Search over biaxial strain in the (001) plane for AlGaIn2Sb4 (Amm2). Goal: mean nearest-neighbour distance = 2.7446 Å within 0.0006 Å. Runs: MACE-MPA-0, MACE. Runs are available only at -0.5, 0, +0.5 and +1 %.

At 0 %: 2.7370 Å.

Because stretching a crystal usually moves its atoms apart, a value that is too low calls for a step toward +1 %. Run at +1 %: 2.7445 Å.

The result is close enough to 2.7446 Å. Search ends.